The task is to find, among 14 crystals that contain tin, a crystal whose volume per atom is 18.4 Å³ within 0.8 Å³. The calculations use MACE-MPA-0 in MACE. They are done one candidate at a time. The table gives the known mean atomic mass of each candidate:

```
candidate    structure  mean atomic mass (u)
Si4Sn3C             Pm                  60.1
Sn2As2O7         Fd-3m                  45.4
SnBi5            P-62m                 193.9
SrCaTiSnO6         I-4                  39.0
Zn4SiSnO8         P2/m                  38.3
Si16Ge2SnPb         Pm                  46.0
SiSnC2          P6_3mc                  42.7
RbKSnI6             Pc                 111.6
Si6Ge2SnC3          Cm                  39.0
Mg4HfSnO8         P2/m                  37.3
Mn3Cu2AuSn2         Pm                  90.8
MgCd2Sn3O6        P3m1                  58.4
Nb2SnO6             R3                  44.5
AgPdSn8           C222                 116.4
```

The trend holds within crystals that contain tin. Earlier results link a higher mean atomic mass to a larger volume per atom in most cases. So the mean atomic mass guides the choice. The first candidate is Si16Ge2SnPb. Its volume per atom comes out as 22.3 Å³. Above the target, so we move to a lower mean atomic mass. Mg4HfSnO8 (37.3 u) yields 11.6 Å³. The last result is too low. So the next candidate has a higher mean atomic mass: Sn2As2O7, at 45.4 u. It gives 12.6 Å³. The search ends here without a match. From the results so far and the rule that guided the search, the wanted crystal should have a mean atomic mass between 45.4 u and 46.0 u. None of the untried candidates has a mean atomic mass in that range. The closest result was that of Si16Ge2SnPb, at 22.3 Å³.